# Choosing the biaxial strain in the (110) plane for a target volume per atom in Al (fcc)

The task is to find the biaxial strain in the (110) plane at which the volume per atom of Al (fcc) reaches 16.621 Å³, within 0.020 Å³. We answer this with MEAM calculations in LAMMPS. The available settings are -1, -0.5, 0, +0.5 and +1 %. Nothing in between can be computed.

The first setting is 0 %, which gives 16.542 Å³.

The result so far is too low. Since stretching a crystal usually gives it more volume, the next run uses +0.5 %, which gives 16.628 Å³.

This value is close enough to the target, and we stop after two runs.

Between the runs, an interpolation puts exactly 16.621 Å³ at roughly +0.459 %.